**Finding a crystal with a chosen formation energy among crystals that contain iodine**

Among 13 crystals that contain iodine, I looked for one with a formation energy of -0.92 eV/atom, within 0.06 eV/atom. I calculated the formation energy with PBE+D3(BJ) in GPAW 26.7.0, one candidate at a time.

From earlier calculations I already have the volume per atom of every candidate. They are listed here:

```
candidate  structure  volume per atom (Å³)
SbAs2PI2       P-6m2                  24.6
MgZnAsI         P3m1                  28.4
Zr2I3Br3          Pm                  33.7
CuI2          P4/mmm                  37.6
WMoAs2I2          Pm                  22.4
SbI3Cl7F          P1                  31.3
AgAuIBr         P3m1                  28.7
CdI2       CdI2 type                  35.4
HfSnI8            P2                  40.0
ZrTiI8            C2                  37.6
In2PI            R3m                  33.5
Cs2RbI3       I4/mmm                  54.7
Bi4Se3SI4         Pm                  31.4
```

In my earlier results for crystals that contain iodine, those with a larger volume per atom mostly have a lower formation energy. I used this to guide the choice, but only within crystals that contain iodine.

I started with Cs2RbI3, whose formation energy came out as -1.79 eV/atom. The value lies below the target, so I went on to HfSnI8, whose volume per atom is smaller (40.0 Å³). It gave -0.95 eV/atom. The value is close enough to -0.92 eV/atom, so this crystal is the one I wanted, found after two runs.